Which of 10 crystals that contain strontium has a formation energy of -2.016 eV/atom, within 0.050 eV/atom? Candidates are run in turn with PBEsol in Quantum ESPRESSO 7.5. For each candidate, the volume per atom from earlier calculations is as follows.

```
candidate   structure  volume per atom (Å³)
SrLa2P2Cl2         Cc                25.582
BaSrZrVO6       F-43m                12.882
Sr2RuSnO6      P4/mmm                12.646
SrCd2Sb2        P-3m1                29.589
Sr2HfTiO6        Amm2                12.885
Sr2TiPbO6       Fm-3m                13.309
BaSrIrO4         I4mm                14.335
Sr3NbInO7        I4mm                14.339
SrCaHfRuO6        I-4                12.328
BaSrVGaO6       F-43m                11.700
```

Guiding rule, from earlier results for crystals that contain strontium: the volume per atom and the formation energy mostly rise together, so a larger volume per atom points to a higher formation energy.

1. Run 1: SrLa2P2Cl2, -1.802 eV/atom.
2. The value exceeds the target. Next is BaSrIrO4, which has a smaller volume per atom (14.335 Å³). Result: -2.006 eV/atom.

That matches the target of -2.016 eV/atom, so this crystal is the one sought. The search is complete after two runs.